The goal is to find the strain along [001] under uniaxial stress that gives HfO2 (Pca2_1) an effective electron mass of 1.74 mₑ, within 0.01 mₑ. Calculations with PBEsol in the unnamed code are used for this. Runs are possible only at the following settings: -2.25, -1.5, -0.75 and 0 %.

At 0 %, the first run gives 1.91 mₑ. A value above the target at the end of the range leaves only one direction open. The run with −1.5 % comes next and gives 1.74 mₑ. The result matches 1.74 mₑ within the tolerance. So the search stops after two runs.